# Searching crystals that contain silicon for a wanted density

Sought is a crystal among 10 crystals that contain silicon whose density lies within 0.10 g/cm³ of 7.31 g/cm³. Calculations use PBE in CP2K, one candidate after another. Each candidate's mean atomic mass is listed here:

```
candidate  structure  mean atomic mass (u)
Ti2PdSi3        C222                  47.7
ZrMoSi3Ge       Amm2                  57.3
CoCuSi4         R-3m                  39.1
MoSiAs        P4/nmm                  66.3
SiGe3N4O2         P1                  33.4
HfSi2GeO8         P2                  36.3
Si4PbC5         P3m1                  38.0
PdPtSi         P-62m                 109.9
TiTa2VSi4       P2/m                  71.6
SiGe2SnO8       Cmmm                  35.0
```

For crystals that contain silicon, earlier results suggest that a higher mean atomic mass mostly comes with a higher density. The candidates are picked with this in mind.

Candidate one, HfSi2GeO8, has a density of 5.68 g/cm³.

That is too low, so a crystal with a higher mean atomic mass comes next: ZrMoSi3Ge, with a mean atomic mass of 57.3 u. It gives 6.12 g/cm³.

The result lies below the target, so MoSiAs, whose mean atomic mass is higher at 66.3 u, is tried. It gives 7.03 g/cm³.

The straight line through the last two points meets the target at a mean atomic mass near 69.1 u. The candidate closest to this is TiTa2VSi4 (71.6 u): 7.34 g/cm³.

Since this result meets the target within the tolerance, this crystal is the answer.